**Share of Ni replaced by Pd as a means of fixing the volume per atom of Ni (fcc)**

The question is at which share of Ni replaced by Pd the volume per atom of Ni (fcc) comes to 13.257 Å³ to within 0.200 Å³. It is answered by calculations with PBEsol in VASP. No setting other than 0, 25, 50, 75 and 100 % can be used in the runs.

At 50 % the first result is 12.603 Å³. Too low. To learn which direction raises it, the next run is at 25 %, which gives 11.524 Å³. On a linear estimate the target lies at about 65 %. Of the settings available, 75 % is nearest. It gives 13.617 Å³. At this point the search stops without success. The results for the adjacent settings 50 % and 75 % lie on either side of the target of 13.257 Å³, but neither is within the tolerance. Setting 75 % is the closer, with 13.617 Å³. Drawing a straight line between the two results gives about 66 % for the target.